Searching crystals of space group P-43m for a target maximum zone-centre phonon frequency without LO shift

Among 12 crystals of space group P-43m, the aim is to find a crystal with a maximum zone-centre phonon frequency without LO shift of 348.77 cm⁻¹, within 10.00 cm⁻¹. The calculations use SevenNet-0 in SevenNet 0.13.0 and treat one candidate at a time. Earlier calculations give the following bulk modulus for each of the candidates.

| candidate | bulk modulus (GPa) |
|---|---|
| TiSi3Ge4 | 79 |
| Y4ZnAs4O | 60 |
| GaIn3As4 | 46 |
| Al4Sb3As | 53 |
| GePb4C3 | 69 |
| BeCu3Te4 | 59 |
| BaNa3LuSe4 | 24 |
| Si5Ge3 | 78 |
| Al4AsP3 | 86 |
| Be4Te3O | 63 |
| GaIn3P4 | 59 |
| GeSn4C3 | 104 |

Among crystals of space group P-43m, a higher bulk modulus has mostly gone with a higher maximum zone-centre phonon frequency without LO shift in earlier results, and the search uses this as a guide. Starting with Y4ZnAs4O, the calculation gives 438.67 cm⁻¹. The result lies above the target. The next candidate therefore has a lower bulk modulus: Al4Sb3As, at 53 GPa, which gives 315.02 cm⁻¹. This is below the target, and BeCu3Te4 is chosen next for its higher bulk modulus of 59 GPa. It yields 348.70 cm⁻¹. With this, the search has found the crystal it was looking for after three runs.